Using PBE in SIESTA, we look for the biaxial strain in the (001) plane that brings the density of states near the Fermi level of NbVO4 (I-4m2) to 0.61 states/eV per atom, within 0.01 states/eV per atom. Before these calculations, we relax the crystal structures with PBEsol. Runs are available at -1, -0.5, 0, +0.5 and +1 % and at no other setting, so the answer must be one of these.

We start with 0 % and obtain 0.54 states/eV per atom. We fall short of the target, but one point does not tell us which way to move. A second run at +0.5 % gives 0.58 states/eV per atom. The last two runs, joined by a straight line, put the target at about +0.88 %. We take +1 % as the nearest setting and find 0.61 states/eV per atom. The result matches 0.61 states/eV per atom within the tolerance, which ends the search.